Target: a density of 5.16 g/cm³ for In2PI (R3m), within 0.02 g/cm³. Setting to vary: pressure. Each value is calculated with PBE+D3(BJ) in VASP. The available settings are 0, 0.5, 1 and 2 GPa. No other values can be run.

The search begins at 0 GPa, where the value is 4.76 g/cm³. The value so far is too low. Since pressure raises the density, the next setting is 1 GPa. It gives 4.98 g/cm³. From the last two runs, a linear estimate gives about 1.82 GPa. The closest setting we can use is 2 GPa. This gives 5.16 g/cm³. This meets the target of 5.16 g/cm³. The search took three runs.